**Share of In replaced by Ga as a handle on the Young's modulus of InN (zinc blende)**

The question here is which share of In replaced by Ga brings the Young's modulus of InN (zinc blende) to 187.1 GPa, with a tolerance of 5.0 GPa. The runs were done with SevenNet-l3i5+D3(BJ) in SevenNet. Runs are possible only at the following settings: 0, 25, 50, 75 and 100 %.

Our first run is at 100 %. It yields 228.4 GPa. Starting from an extreme setting gave a value that is too high. That leaves settings on one side only, and the next run, with 75 %, gives 198.6 GPa. Still short of the target, so we move on to 25 %, which gives 147.9 GPa. The runs at 25 % and 75 % bracket the target. A run at 50 %, between the two, gives 171.9 GPa. The target of 187.1 GPa lies between the results for 50 % and 75 %, which are neighbours among the available settings. Neither is within the tolerance, so the search ends without a match. 75 % comes closest, at 198.6 GPa, and linear interpolation puts the target near 64 %.